Question: at which share of In replaced by Al does the lattice parameter b of GaIn4As2P3 (Cm) reach 4.10 Å, within 0.01 Å? Calculations with PBEsol in VASP 6.6.1 are used to answer it. Only the following settings can be checked: 0, 25, 50, 75 and 100 %.

The first run, at 50 %, gives 4.04 Å. The result falls short of the target, and a single run cannot tell which way to move. At 25 %, the second run gives 4.10 Å. That is within tolerance of the target, so the search stops here.